The biaxial strain in its plane at which the minimum direct gap of ZrSeS (single layer) equals 2.282 eV, to within 0.009 eV, is found by calculations in GPAW with GLLB-SC. The geometries come from an earlier relaxation with PBEsol. Only the following settings are available for calculation: 0, +0.5, +1 and +2 %.

Starting at 0 % gives 2.187 eV. The first run lies at a limit of the range, and its result is too low. Only one direction is left. The run at +0.5 % gives 2.234 eV. The linear estimate from the last two runs is about +1.01 %. The next run is at the nearest setting, +1 %, and gives 2.280 eV. The result lies within the tolerance, and the search stops here, after three runs.